### Target density for CdAg (CsCl type): a scan over strain along [111] under uniaxial stress

The aim is to find the strain along [111] under uniaxial stress at which the density of CdAg (CsCl type) reaches 10.06 g/cm³, within 0.01 g/cm³. Calculations with PET-OMAD-S in UPET answer this. Calculations could be carried out at -2.4, -1.2, 0, +1.2 and +2.4 % and at no other settings.

A first calculation at 0 % returns 10.10 g/cm³. The value obtained so far is too high. Since stretching a crystal usually lowers its density, the search moves to +1.2 %. This run gives 10.04 g/cm³. The settings 0 % and +1.2 % are neighbours, and their results bracket the target of 10.06 g/cm³. Both results miss the tolerance. The closest result, 10.04 g/cm³, comes from +1.2 %. Interpolating linearly between the two gives an estimate of about +0.8 %.